**Biaxial strain in the (010) plane as a control parameter for the band gap of Y2SiGeO7 (Cm)**

The band gap of Y2SiGeO7 (Cm) was calculated with GPAW at the HSE06@PBE level for several values of the biaxial strain in the (010) plane, until a value of 6.181 eV was reached within 0.005 eV. Prior to these calculations, all structures were relaxed at the PBE level. The search is limited to the values -1.5, -0.75, 0, +0.75 and +1.5 %, at which calculations can be performed.

The search was started at 0 %, where 6.168 eV was found. A second run at -0.75 % was made to determine the direction, since the first value was too low. It yielded 6.195 eV. The target of 6.181 eV falls between the results obtained with -0.75 % and 0 %, which are neighbouring settings, yet neither result lies within the tolerance. The nearer value, 6.168 eV, corresponds to 0 %. An estimate of approximately -0.36 % is obtained by linear interpolation.